### Matching a required longitudinal speed of sound across crystals with the Heusler structure

Which of the 11 crystals with the Heusler structure has a longitudinal speed of sound of 6.36 km/s, within 0.09 km/s? To answer this, candidates were calculated one after another with optB88-vdW in VASP 6.6.1.

Values of mean nearest-neighbour distance for each candidate, taken from earlier calculations, are listed below.

```
candidate  mean nearest-neighbour distance (Å)
TiTaW2                                   2.779
AlRu2Mo                                  2.649
Li2TiAl                                  2.676
Mg2AuAs                                  2.905
TaW2Mo                                   2.776
NbAlRu2                                  2.677
LiAlAg2                                  2.739
Al2CoNi                                  2.486
TaNbW2                                   2.804
Al2CoPt                                  2.584
TaAlRu2                                  2.677
```

Earlier data for crystals with the Heusler structure suggest that the mean nearest-neighbour distance and the longitudinal speed of sound vary in opposite directions: where the mean nearest-neighbour distance is larger, the longitudinal speed of sound is mostly lower. The choice of candidates followed this pattern.

The search started with TaAlRu2, yielding 6.00 km/s.

Since the value was too low, AlRu2Mo was calculated next, its mean nearest-neighbour distance of 2.649 Å being smaller. The result was 6.04 km/s.

To raise the value, a candidate with a smaller mean nearest-neighbour distance was selected. Al2CoPt, with 2.584 Å, gave 5.29 km/s.

Al2CoPt did not follow the expected trend and moved the result away from the target. Since the mean nearest-neighbour distance evidently does not account for everything, further candidates were calculated. With the result below the target, the search moved to Al2CoNi, whose mean nearest-neighbour distance is smaller at 2.486 Å, and obtained 6.35 km/s.

This crystal thus satisfies the target of 6.36 km/s and concludes the search.